How a crystal with a target formation energy is picked out from crystals of three elements

Here it is shown how one of 10 crystals of three elements can be found with a formation energy within 0.09 eV/atom of −2.32 eV/atom. Each calculation is made with r2SCAN in the unnamed code and covers a single candidate.

The table below gives the volume per atom for each candidate, as obtained in earlier calculations.

| candidate | volume per atom (Å³) |
|---|---|
| SiGe2Pb3 (P3m1) | 31.27 |
| Hf3TiO8 (Cmmm) | 10.41 |
| Ga2In5Sb7 (R3m) | 33.45 |
| ZnCd2O3 (Cmc2_1) | 14.58 |
| Mg3CdGe2 (Pn-3m) | 21.85 |
| LaSiO (R-3m) | 20.23 |
| Ti4C3N (Pm-3m) | 9.95 |
| InAu2Sn (P-3m1) | 22.51 |
| VMoN2 (P-6m2) | 9.30 |
| SrSnO3 (Pnma) | 13.26 |

From earlier results it is known that, for crystals of three elements, the formation energy is mostly higher when the volume per atom is larger. This rule, which is limited to crystals of three elements, is followed here.

First, Hf3TiO8 is calculated, and a value of −3.53 eV/atom is found. This result is too low, so a crystal with a larger volume per atom is chosen next: LaSiO, whose volume per atom is 20.23 Å³. It gives −2.29 eV/atom. With this crystal the target is reached, so no further candidates need to be calculated.